Here the candidates are 9 crystals of space group I-4, and the target is a band gap of 0.9 eV within 0.2 eV. We compute it with HSE06 in VASP 6.6.1 for one crystal at a time. Before the calculations, all structures were relaxed with a different method, r2SCAN. The table lists the mean atomic mass of the candidates, which is known in advance.

```
candidate   mean atomic mass (u)
Mg2GeSnP4                     45
ZnCdPb2As4                   111
AlPS4                         31
LuYV2O8                       41
Zr2SiGeO8                     34
Mg2GeSnAs4                    67
Si9C                          26
Zn2SiSnBi4                   139
BaSrZrSnO6                    53
```

For crystals of space group I-4, earlier results suggest a simple rule: a higher mean atomic mass usually means a smaller band gap. We let this rule steer the search.

The first calculation, for Mg2GeSnP4, gives 2.3 eV. The value exceeds the target. Next is Mg2GeSnAs4, with a higher mean atomic mass, namely 67 u. The calculation gives 1.4 eV. That is too high, so the next candidate has a higher mean atomic mass: ZnCdPb2As4, with 111 u. It gives 0.0 eV. At this point the search has to stop. We were aiming for 0.9 eV, and the rule we followed, together with what the calculations gave, narrows the mean atomic mass to between 67 u and 111 u. No untried candidate sits in that interval. Of all three runs, the one for Mg2GeSnAs4 came nearest, at 1.4 eV.